This section searches 11 crystals of three elements for one whose maximum zone-centre phonon frequency without LO shift is 517.64 cm⁻¹, within 10.00 cm⁻¹. Each candidate is calculated separately with PBEsol in GPAW. The mean atomic mass of each candidate is already known and is listed below.

\begin{tabular}{lrr}
\hline
candidate & structure & mean atomic mass (u) \\
\hline
Cs2ZrCl6 & Fm-3m & 63.30 \\
RbAgCl2 & P-3m1 & 66.06 \\
AlPSe4 & I-4 & 62.31 \\
AlCuAg & Pmmm & 66.13 \\
Y2PF3 & Cmmm & 44.30 \\
InTlSe2 & I4/mcm & 119.29 \\
SiPbC2 & P6\_3mc & 64.83 \\
HgSnS2 & P4/mmm & 95.86 \\
TiAlRu2 & Heusler & 69.25 \\
KTlBr2 & P-3m1 & 100.82 \\
RuMoGe & P-6m2 & 89.88 \\
\hline
\end{tabular}

The choice was guided by a trend found in earlier results for crystals of three elements: where the mean atomic mass is higher, the maximum zone-centre phonon frequency without LO shift is mostly lower.

The search begins with RuMoGe, which gives 294.79 cm⁻¹. Since the result is too low, AlCuAg is chosen next for its lower mean atomic mass of 66.13 u. Its calculated value is 326.29 cm⁻¹. The value falls short of the target. The next candidate therefore has a lower mean atomic mass: Y2PF3, at 44.30 u, which gives 513.45 cm⁻¹. Its value lies within the tolerance, and it is thus the crystal sought.